### Screening crystals of space group P3m1 by density

Among 11 crystals of space group P3m1, we look for a density of 5.1 g/cm³, with a tolerance of 0.2 g/cm³. The density is calculated with PBEsol in GPAW, one crystal after another. We already know the mean atomic mass of all candidates. It is listed here.

| candidate | mean atomic mass (u) |
|---|---|
| Cd2Pb2SeS3 | 101.8 |
| Mg4TeSe3 | 57.7 |
| NiAuPdGe | 108.7 |
| VSiSnC | 52.4 |
| Zn2CdHgS4 | 71.5 |
| ZnSiSb2 | 84.2 |
| AlGa2P3 | 43.2 |
| Mg6SeS5 | 32.1 |
| Al3CuIrMo3 | 78.1 |
| TiAl2Cu | 41.3 |
| Al5InSb4As2 | 73.9 |

Among crystals of space group P3m1, a higher mean atomic mass has in earlier results mostly gone with a higher density, and we use this to pick the next candidate.

1. For NiAuPdGe, the first candidate, the density is 12.2 g/cm³.
2. Too high, so we pick a lower mean atomic mass. For AlGa2P3, with 43.2 u, we get 3.5 g/cm³.
3. A linear estimate from the last two results places the target near a mean atomic mass of 55.2 u. The closest remaining candidate is Mg4TeSe3, with 57.7 u. It gives 3.4 g/cm³.
4. The result for Mg4TeSe3 moved away from the target, against the rule of thumb. So the mean atomic mass is not all that counts. We continue the search. Since the value is too low, we move to Al5InSb4As2, which has a higher mean atomic mass (73.9 u). The result is 4.4 g/cm³.
5. A straight line through the last two points reaches the target at a mean atomic mass near 85.2 u. The best match left is ZnSiSb2, with a mean atomic mass of 84.2 u, which gives 5.2 g/cm³.

This is the crystal we were after, which ends the search after five runs.